The aim is to find, among 9 sheets that contain iodine, one with a band gap of 2.15 eV, give or take 0.10 eV. Candidates are calculated one by one with PBE in VASP.

From previous calculations, the mean nearest-neighbour distance of every candidate is known. The table lists them.

```
candidate  mean nearest-neighbour distance (Å)
Y2C2IBr                                   2.22
La2C2IBr                                  2.33
CaI2                                      3.16
ZnSnI4                                    2.95
AlI3                                      2.78
SbAsI3Br3                                 2.66
Sc2C2IBr                                  2.11
NiI2                                      2.74
Ge2IN                                     2.19
```

In earlier results for sheets that contain iodine, a larger band gap mostly came with a larger mean nearest-neighbour distance, so the mean nearest-neighbour distance serves as a guide. The first candidate is NiI2, with a band gap of 0.37 eV. The result is below the target. Moving to a larger mean nearest-neighbour distance, we try ZnSnI4 (2.95 Å), which gives 1.56 eV. By a straight line through the two latest points, the target corresponds to a mean nearest-neighbour distance of about 3.05 Å. We pick CaI2, at 3.16 Å, and get 3.92 eV. The results so far, together with the search rule, narrow the wanted mean nearest-neighbour distance to between 2.95 Å and 3.16 Å. Unfortunately, no candidate left to try falls there, so the search ends here. The closest value we saw was 1.56 eV, for ZnSnI4.